Finding the biaxial strain in the (0001) plane that gives BiBr3 (P6_322) a desired band gap

At which biaxial strain in the (0001) plane does the band gap of BiBr3 (P6_322) come to 1.870 eV, within a tolerance of 0.009 eV? To answer this, a series of rev-vdW-DF2 calculations was run in Quantum ESPRESSO 7.5. Calculations are available only at -4.5, -3, -1.5 and 0 %, so the answer can be given only in terms of these settings.

The first run, at 0 %, gives 2.049 eV. The opening run used a setting at the limit of the range, and its value turned out to be too high. This left only one side of the range open, so the search moved on to -3 %, where the value was 1.946 eV.

The last two runs, joined by a straight line, suggest that the target lies at about -5.2 %. The next run therefore uses -4.5 %, the nearest setting available, and gives 1.874 eV. No further calculation is required, as this result already lies within the tolerance.